Here the search runs over 9 crystals of space group I-4, seeking a band gap of 2.780 eV within 0.080 eV. We compute one candidate at a time, with PBEsol in the unnamed code.

The following table collects the volume per atom of the candidates, as found in earlier calculations.

| candidate | volume per atom (Å³) |
|---|---|
| ScAlCuAgS4 | 20.4 |
| Lu2NbVO8 | 11.5 |
| LiAl2AgSe4 | 23.4 |
| Ga2CdTe4 | 31.4 |
| ZnAu2SiSe4 | 23.3 |
| ZrHf5N8 | 15.2 |
| SrCaTiPbO6 | 12.8 |
| Zn2SiSnP4 | 20.4 |
| MgCdPb2P4 | 26.4 |

Earlier results for crystals of space group I-4 show that those with a larger volume per atom mostly have a smaller band gap. This guides the choice of the next candidate.

We calculate Zn2SiSnP4 first and obtain 1.077 eV. Since this falls short, we choose a candidate with a smaller volume per atom, namely Lu2NbVO8 (11.5 Å³). Its result is 2.740 eV. The search is therefore over: this crystal meets the requirement.